We want the biaxial strain in the (100) plane at which TaNbP2 (Imm2) has a density of 8.431 g/cm³. A deviation of up to 0.020 g/cm³ is acceptable. The calculations use PBE in CP2K. Runs are available only at 0, +1, +2 and +3 %.

At 0 %, the first run yields 8.732 g/cm³. At this point the value is too high. A known fact helps here: stretching a crystal usually lowers its density. It points the search toward +1 %. The value for +1 % is 8.630 g/cm³. A straight line through the last two runs reaches the target at about +3.0 %. The nearest available setting is +3 %. It gives 8.426 g/cm³. This falls within the tolerance. No further runs are needed.